# Searching crystals that contain tantalum for a target density of states near the Fermi level

The candidates are 10 crystals that contain tantalum, and the target is a density of states near the Fermi level of 1.45 states/eV per atom, within 0.02 states/eV per atom. Calculations with PBE in CP2K 2026.2 treat them one at a time. Geometries come from a separate, earlier relaxation with PBEsol.

Known values of mean atomic mass for the candidates are as follows.

| candidate | mean atomic mass (u) |
|---|---|
| Zr3Ta2CN4 (Amm2) | 70 |
| ZrTi2TaSi4 (Pmm2) | 60 |
| TaGe2 (P6_222) | 109 |
| TaMo2CN2 (P-6m2) | 69 |
| TaMo (R-3m) | 138 |
| TaNb3N4 (R-3m) | 64 |
| TaCu (C2/m) | 122 |
| TaNbV2Si4 (Pmmm) | 61 |
| TaNb (CsCl type) | 137 |
| Zr4TaC5 (I4/mmm) | 61 |

Within crystals that contain tantalum, those with a higher mean atomic mass have mostly shown a higher density of states near the Fermi level in earlier results, and the selection follows this rule.

For TaNb3N4, the first candidate, the result is 0.44 states/eV per atom.

A value that is too low calls for a higher mean atomic mass, so TaNb, whose mean atomic mass is 137 u, is calculated next, giving 1.44 states/eV per atom.

This crystal meets the target of 1.45 states/eV per atom, so the search ends after two runs.